Search among crystals of space group R3m for a given Young's modulus

The question is which of 12 crystals of space group R3m reaches a Young's modulus of 71.43 GPa, with a tolerance of 8.00 GPa. Candidates are calculated individually with PET-OMat-S in UPET. The mean nearest-neighbour distance of each candidate is known from earlier calculations and is listed below.

```
candidate,mean nearest-neighbour distance (Å)
Mg5TeSeS3,2.519
HfSiC2,1.982
Zr2Hf2CN3,2.276
MgMnTe2,2.760
ZnInAsSe,2.532
Al3Ga4Sb7,2.692
Zn4HgS5,2.374
InBSbN,1.901
AuSnTeSe,2.888
InB4PN4,1.682
Y3Sc3GaN7,2.306
Zn2CuAuGe2,2.518
```

The candidates are crystals of space group R3m. For such crystals of space group R3m, earlier results link a larger mean nearest-neighbour distance with a lower Young's modulus in most cases. The choice relies on this link.

For the first candidate, Y3Sc3GaN7, the Young's modulus comes out as 235.19 GPa. Above target. Next is AuSnTeSe, chosen for its larger mean nearest-neighbour distance (2.888 Å), with the result 37.03 GPa. Joining the two most recent results by a straight line indicates a mean nearest-neighbour distance of about 2.787 Å. Among those left, MgMnTe2 (2.760 Å) lies nearest and gives 31.59 GPa. The result for MgMnTe2 moved away from the target, against the rule of thumb, so mean nearest-neighbour distance alone does not decide the outcome. The search continues. To bring the value up, ZnInAsSe is calculated next, with a smaller mean nearest-neighbour distance of 2.532 Å. It yields 62.56 GPa. On a linear estimate, the target corresponds to a mean nearest-neighbour distance of about 2.467 Å. Among the candidates not yet tried, Zn2CuAuGe2 is closest with 2.518 Å. Its result is 45.24 GPa. Contrary to the expected trend, Zn2CuAuGe2 moved the value away from the target. The mean nearest-neighbour distance is therefore not the only factor, and the search goes on. To bring the value up, Zn4HgS5 is calculated next, with a smaller mean nearest-neighbour distance of 2.374 Å. It yields 75.67 GPa. This crystal is the one that was looked for, and the search ends here.